We looked for a crystal with a density of 4.8 g/cm³, give or take 0.3 g/cm³, among 12 crystals of space group P4/mmm. Candidates were calculated one by one with AM05 in SIESTA.

The candidates and their known values of mean atomic mass are listed below.

```
candidate  mean atomic mass (u)
RbNaF2                     36.6
BaAl2SnO6                  40.6
Ba2ZrSnO6                  58.1
Ca2ZrSnO6                  38.6
AgPd                      107.1
InAuPd2                   131.2
Mg2ZrSnO6                  35.5
Sr2NbSnO6                  48.3
BaSrZr2O6                  50.3
Y2PS                       60.2
Sr2ZrSnO6                  48.1
Fe4Co3Ni                   57.4
```

For crystals of space group P4/mmm, earlier results point to a rule: a higher mean atomic mass usually means a higher density. That guides the choice of candidates.

A first calculation for Ba2ZrSnO6 gives a density of 6.6 g/cm³. Since that is too high, we pick Ca2ZrSnO6, whose mean atomic mass is lower at 38.6 u. Its result is 4.7 g/cm³. That matches the target of 4.8 g/cm³, so the search ends here.